At which biaxial strain in the (100) plane does GaCuS2 (I-42d) reach a minimum direct gap of 0.719 eV, within 0.007 eV? Runs with LDA in VASP 6.6.1 answer this. Structures were relaxed beforehand with r2SCAN. Only -1.2, 0, +1.2 and +2.4 % are open for calculation.

The first calculation, at 0 %, returns 0.765 eV. Above target. One run does not show which way to go, so +1.2 % is tried next: 0.721 eV. This is within tolerance of the target, so the search ends.